The task is to find, among 12 films with (110) faces, a crystal whose electron affinity is 3.95 eV within 0.10 eV. We use r2SCAN in VASP 6.6.1 and calculate one candidate after the other. From earlier calculations we already know the band gap of every candidate. Here they are:

```
candidate	crystal structure	film	band gap (eV)
HgSe(110)	zinc blende	4.3 Å	1.4
K2O(110)	antifluorite	11.2 Å	1.4
CuP2(110)	P2_1/c	3.5 Å	0.4
HgTe(110)	–	7 Å, Te at the surface	1.0
TiRhAs(110)	half-Heusler	8.2 Å	0.2
AlP(110)	zinc blende	5.8 Å	0.7
GaN(110)	zinc blende	6.4 Å	2.0
ZnSe(110)	zinc blende	11.9 Å	2.2
InAgSe2(110)	I-42d	6.4 Å	1.7
SrCaOsH6(110)	F-43m	10.4 Å	2.3
Rb2SiF6(110)	Fm-3m	11.9 Å	7.7
BaO2(110)	I4/mmm	16.0 Å	2.7
```

Earlier results tell us something useful here: among films with (110) faces, the electron affinity is mostly smaller when the band gap is larger. The choice of candidates follows this trend. First we calculate Rb2SiF6(110) and obtain 0.81 eV. We need a higher result, which points to a smaller band gap. SrCaOsH6(110), with 2.3 eV, gives 1.74 eV. Too low. Next is TiRhAs(110), whose band gap is smaller, at 0.2 eV. Its result is 3.98 eV. That meets the target of 3.95 eV within the tolerance, so this is the crystal we wanted.